## Target minimum direct gap: a search among crystals that contain boron

Candidates: 11 crystals that contain boron. Wanted: a minimum direct gap of 1.504 eV, tolerance 0.090 eV. The minimum direct gap is computed candidate by candidate with HSE06@PBE in GPAW 26.7.0. The crystal structures were relaxed beforehand with PBEsol.

Already available for all candidates: the mean atomic mass.

| candidate | structure | mean atomic mass (u) |
|---|---|---|
| BC2N | Pmm2 | 12.21 |
| AlB2As3 | Imm2 | 45.56 |
| AlB2AsP2 | Imm2 | 30.91 |
| InB2N3 | P3m1 | 29.74 |
| GaBSbP | P3m1 | 58.32 |
| AlInBN3 | Cm | 32.44 |
| GaB2PN2 | P3m1 | 25.06 |
| RbBe2BO3F2 | R32 | 22.26 |
| AlInBN3 | P2_1 | 32.44 |
| Na4BN2Cl | P4/mmm | 20.78 |
| InBN2 | R-3m | 38.41 |

Earlier results for crystals that contain boron show a trend. Those with a higher mean atomic mass mostly have a smaller minimum direct gap. This guides the choice of the next candidate.

Starting candidate: InB2N3, with 1.641 eV. The result is above the target. AlInBN3 (Cm) has a higher mean atomic mass (32.44 u) and is tried next. It gives 2.928 eV. The rule of thumb fails for AlInBN3 (Cm). Other factors besides the mean atomic mass matter. The search continues. Since the result is too high, the next candidate has a higher mean atomic mass. This is InBN2, with 38.41 u. Its result: 1.646 eV. Too high. So the next pick has a higher mean atomic mass. AlB2As3, with 45.56 u, gives 1.480 eV. The target was 1.504 eV. This crystal meets it. No further candidates are needed.